To find the shear strain between [001] and [110] at which the mean nearest-neighbour distance of BaTiO3 (cubic perovskite) comes to 2.1669 Å (within 0.0004 Å), I did a series of rigid-ion Morse calculations with LAMMPS. The setup allows runs at 0, +1.5, +3 and +4.5 %, but not at any other setting.

The run at +1.5 % came first, with 2.1641 Å.

It came out too low. To find out which way to go, I ran +4.5 % as well and got 2.1584 Å.

Drawing a straight line through the last two results puts the target near 0.0 %, so I went to the closest setting, 0 %, and got 2.1671 Å.

Since that falls inside the tolerance, no further runs were needed. In total it took three runs.